The aim is to find, among 11 crystals that contain aluminium, one with an estimated Vickers hardness of 3.46 GPa, within 0.10 GPa. Candidates are calculated one by one with MACE-MPA-0 in MACE. The bulk modulus of each candidate is known from previous calculations:

```
candidate             bulk modulus (GPa)
Al2AsP (R3m)                        91.0
Al2SbP (P-4m2)                      72.0
AlGa2P3 (I-4m2)                     85.5
AlGa2InSb4 (Pm)                     47.6
AlIn2P3 (P3m1)                      77.5
Al3SbAsP (Imm2)                     73.6
Al2Ga6SbAs7 (P3m1)                  66.1
Al2In3As3P2 (R3m)                   66.0
AlGaIn2Sb2As2 (Fmm2)                49.6
Al4GaInN6 (Cm)                     173.9
AlAs (zinc blende)                  85.6
```

For crystals that contain aluminium, previous results link a higher bulk modulus to a higher estimated Vickers hardness in most cases, which informs the next choice. The search starts with AlGa2P3, which gives 6.40 GPa. To bring the value down, AlGaIn2Sb2As2 is taken next, with a lower bulk modulus of 49.6 GPa. It gives 3.37 GPa. It matches the target of 3.46 GPa. Search complete after two runs.